### Finding the share of Ta replaced by Nb that gives TaVN2 (P-6) a set density

Quantum ESPRESSO 7.5 calculations with PBEsol guide the search. The target is a density of 9.265 g/cm³ for TaVN2 (P-6), within 0.200 g/cm³. We vary the share of Ta replaced by Nb. Our data set gives results at 0, 33.3, 66.7 and 100 % only.

The search starts at 100 %, with a result of 6.934 g/cm³. With the first run placed at the extreme end of the range and its result too low, the search could only move in one direction. 33.3 % was therefore tried next, giving 9.289 g/cm³. This lies within the tolerance of the target, so the search ends.